Log: Fermi velocity of NbMoCN (P3m1) as a function of biaxial strain in the (0001) plane

Goal: a Fermi velocity of 3.207 ×10⁵ m/s for NbMoCN (P3m1), within 0.030 ×10⁵ m/s, by tuning the biaxial strain in the (0001) plane. Calculations: r2SCAN in VASP. Geometries: relaxed earlier with PBE, then kept fixed for these calculations. I can only run the calculations at -2.4, -1.2, 0, +1.2 and +2.4 %.

First setting tried: +1.2 %. Result: 3.300 ×10⁵ m/s. Too high. With a single point I cannot tell the direction, so I tried −1.2 % as well and got 3.764 ×10⁵ m/s. Further from the target than before. On the other side, +2.4 % gives 3.157 ×10⁵ m/s. I have to stop without a match. The target of 3.207 ×10⁵ m/s falls between the results for +1.2 % and +2.4 %, and no setting lies between those two. Neither result is close enough. +2.4 % comes nearest, at 3.157 ×10⁵ m/s. Interpolating linearly, the target would be reached at about +2.0 %.